### Which thickness of a film with (001) faces brings the mean nearest-neighbour distance of W2MoSi6 (C2/m) to a set value?

We look for the thickness of a film with (001) faces that brings the mean nearest-neighbour distance of W2MoSi6 (C2/m) to 2.536 Å, with a tolerance of 0.002 Å. Each run uses MACE-MPA-0 in MACE. You can run the calculation only at 4.5, 8.9, 13.4 and 17.9 Å.

You start at 8.9 Å and obtain 2.513 Å.

Too low, and with only one point you cannot tell the direction. The next run, at 17.9 Å, gives 2.553 Å.

The target lies between the results at 8.9 Å and 17.9 Å, so the next run uses 13.4 Å, between the two. It gives 2.536 Å.

This lies within the tolerance, so the search stops.

The table below lists every run described above, in the order in which they were made.

| thickness (Å) | mean nearest-neighbour distance (Å) |
|---|---|
| 8.9 | 2.513 |
| 17.9 | 2.553 |
| 13.4 | 2.536 |